At what biaxial strain in the (0001) plane does the in-plane stress of CdSe (wurtzite) come to 0.82 GPa, within 0.20 GPa? This is answered by calculations with bond-order, carried out in LAMMPS. The settings covered by the runs are -1.6, -0.8, +0.8 and +1.6 %. No other settings can be checked with this data.

The search starts at -0.8 %, where the result is -0.85 GPa. At this point the value is too low. The search continues on the side given by the fact that more stretching needs more tensile stress, which leads to +1.6 % and a result of 1.40 GPa. The last two runs define a straight line that meets the target at about +0.98 %. The nearest setting available is +0.8 %, where the calculation gives 0.69 GPa. Since this falls within the tolerance, the search is complete.